Finding which of the 9 crystals with the fluorite structure has a volume per atom of 16.58 Å³, within 0.50 Å³, meant calculating the candidates one after the other, which I did with PBEsol in the unnamed plane-wave code. For every candidate the mean atomic mass was already available, as the table below shows.

| candidate | mean atomic mass (u) |
|---|---|
| TiBr2 | 69 |
| GaIn2 | 100 |
| LiGa2 | 49 |
| ZrO2 | 41 |
| ZnIn2 | 98 |
| ZrSe2 | 83 |
| ZrS2 | 52 |
| IrO2 | 75 |
| IrSn2 | 143 |

In earlier results for crystals with the fluorite structure, the ones with a higher mean atomic mass mostly have a larger volume per atom too, so I picked candidates with that in mind.

For ZnIn2, the first one I calculated, the result was 22.93 Å³. That is too high, so next I took a crystal with a lower mean atomic mass: ZrS2, whose mean atomic mass is 52 u. It gave 19.75 Å³. To bring the value down, the next candidate needed a lower mean atomic mass, so I took ZrO2 (41 u), which gave 10.82 Å³. From a straight line through the last two results I estimated a mean atomic mass of about 48 u, and LiGa2, at 49 u, was the closest one still untried. Its result was 16.80 Å³. That makes this crystal the one being looked for, and the search stops here.